We search 14 sulfur-doped crystals for a change in volume per atom of 3.147 %, allowing 0.200 %. One candidate at a time is calculated with PBEsol in the unnamed code. The distance to the site's neighbours of every candidate is already known from earlier calculations. The table lists these values.

| candidate | crystal structure | defect | mean distance to neighbours (Å) |
|---|---|---|---|
| ScTaC2 | R-3m | S-doped, cell of 28 atoms | 2.42 |
| Sc2GaIn2N5 | R3m | S-doped, cell of 40 atoms | 2.44 |
| Al4GaInAs2P4 | C2 | S-doped, cell of 36 atoms | 2.48 |
| LaCuO2 | R-3m | S-doped, cell of 32 atoms | 1.99 |
| ZrNbN2 | P-6m2 | S-doped, cell of 36 atoms | 2.38 |
| SiC | R3m | S-doped, cell of 70 atoms | 2.21 |
| GaAgO2 | Pna2_1 | S-doped, cell of 32 atoms | 2.27 |
| PH4F | P6_3mc | S-doped, cell of 36 atoms | 1.39 |
| InAgSe2O8 | C2/m | S-doped, cell of 48 atoms | 2.11 |
| Hf5Te4 | I4/m | S-doped, cell of 27 atoms | 2.67 |
| Bi2SiO5 | Cmc2_1 | S-doped, cell of 32 atoms | 2.07 |
| Al4Sb3As | R3m | S-doped, +3% biaxial strain in the (0001) plane, cell of 32 atoms | 2.54 |
| NiF2 | rutile | S-doped, −0.8% biaxial strain in the (001) plane, cell of 24 atoms | 2.09 |
| Si2Ge3SnN8 | Pm | S-doped, cell of 28 atoms | 2.29 |

The choice of candidate rests on a trend from earlier results for sulfur-doped crystals. Those with a larger distance to the site's neighbours mostly show a smaller change in volume per atom.

For the first candidate, S-doped GaAgO2, the result is 2.864 %.

Too low, so we move to a smaller distance to the site's neighbours. For S-doped SiC, with 2.21 Å, the result is 1.420 %.

The step to S-doped SiC went the wrong way, contrary to the rule of thumb. The distance to the site's neighbours is only part of the picture. To bring the value up we choose a smaller distance to the site's neighbours: S-doped LaCuO2 has 1.99 Å and gives 3.007 %.

Its value matches the target of 3.147 % within the tolerance, so this is the crystal we were looking for.